# Effective hole mass target across crystals that contain aluminium

This search looks for a crystal among 10 crystals that contain aluminium whose effective hole mass comes to 0.347 mₑ, to within 0.030 mₑ. Each is calculated in turn with GLLB-SC in GPAW 26.7.0. Geometry came from a prior PBEsol relaxation. For each candidate, minimum direct gap is already known from earlier calculations:

| candidate | structure | minimum direct gap (eV) |
|---|---|---|
| Al5GaP6 | Cm | 3.1 |
| AlGaO3 | R3c | 6.5 |
| GaAl3N4 | C2/m | 4.4 |
| Al7Ga2As6P3 | Cm | 2.8 |
| AlGa5P6 | P3m1 | 2.8 |
| AlGa3AsP3 | Cm | 2.5 |
| Al2GaInSe6 | Pm | 2.0 |
| Al2Ga3AsP4 | Cm | 2.8 |
| AlGa3Sb4 | P-43m | 0.7 |
| Al5GaN6 | P3m1 | 5.5 |

Among crystals that contain aluminium, earlier results link a larger minimum direct gap to a larger effective hole mass in most cases. The search uses this to pick the next candidate.

First candidate: AlGa3AsP3. Effective hole mass: 0.241 mₑ.

Result too low. Next candidate Al7Ga2As6P3, minimum direct gap 2.8 eV, larger than before. Result 0.286 mₑ.

The result is below target, so Al5GaP6, with a larger minimum direct gap of 3.1 eV, is next. It gives 0.364 mₑ.

That matches the target of 0.347 mₑ, so this crystal is the answer. Search closed after three runs.